With PBE in Quantum ESPRESSO 7.5, 14 crystals that contain oxygen are calculated one at a time until a density within 0.100 g/cm³ of 5.698 g/cm³ is found. The mean atomic mass of each candidate is already known and is listed below.

```
candidate	structure	mean atomic mass (u)
CsNbO3	cubic perovskite	55
MoO3	ReO3 type	36
KLaZrTiO6	P2/m	41
Sc2TiBiO6	R3	44
CaHfAl2O6	Imm2	37
ScGaO3	R3c	33
TiMnO4	Cmmm	28
InCu7O4	C2/m	52
Ba2ZrPbO6	P4/mmm	67
Ba4NbInO8	C2/m	63
NaAgH2O2	Pm	27
Si2P2O	Cmc2_1	27
SnSiO4	I4_1/a	35
GaBiO3	C2/m	65
```

Among crystals that contain oxygen, earlier calculations indicate that a higher mean atomic mass usually goes with a higher density, and the search is guided accordingly.

NaAgH2O2 is calculated first, giving a density of 3.973 g/cm³. The result falls short of the target. The next candidate therefore has a higher mean atomic mass: Sc2TiBiO6 (44 u), which gives 5.780 g/cm³. The result matches the target of 5.698 g/cm³, so this crystal is the one looked for, found after two runs.